### Tuning the band gap of SiO2 (rutile) by pressure

This workflow looks for the pressure that brings the band gap of SiO2 (rutile) to 8.251 eV, allowing a deviation of 0.040 eV, and answers the question with TASK calculations in GPAW. A prior relaxation with PBEsol provided the crystal structures on which these calculations are based. No runs can be made between the listed settings, which are 0, 4, 8 and 16 GPa.

At 0 GPa, the starting point, the result is 7.793 eV. With the starting setting at the edge of what is available and its result below the target, the search can only proceed in one direction. It moves to 8 GPa, where the calculation returns 8.231 eV. The result is within the tolerance, so the workflow accepts it and stops the search.